The search looks among 9 crystals that contain sulfur for one with a formation energy of -0.493 eV/atom, within 0.030 eV/atom. Each candidate is calculated in turn with PBEsol in GPAW 26.7.0.

Each candidate's mean atomic mass is known beforehand, as listed below.

```
candidate            mean atomic mass (u)
Sn2Pb4TeSe4S (Amm2)                   128
Zn3Se2S (Immm)                         64
GaAsTeS2 (Imm2)                        67
Mg2Hg4Se3S3 (P3m1)                     99
CdHg2Te2S (Imm2)                      133
Si2SnS6 (C2)                           41
Mg5Cd3S8 (P222)                        45
HfCuAgHgS4 (I-4)                       85
ScMn2S3 (Immm)                         42
```

For crystals that contain sulfur, earlier results link a higher mean atomic mass with a higher formation energy in most cases. The choice of the next candidate followed this rule.

The search starts with GaAsTeS2. The result is -0.135 eV/atom. This is too high. A crystal with a lower mean atomic mass is next. This is Si2SnS6, with a mean atomic mass of 41 u. It gives -0.482 eV/atom. This crystal is therefore the one sought.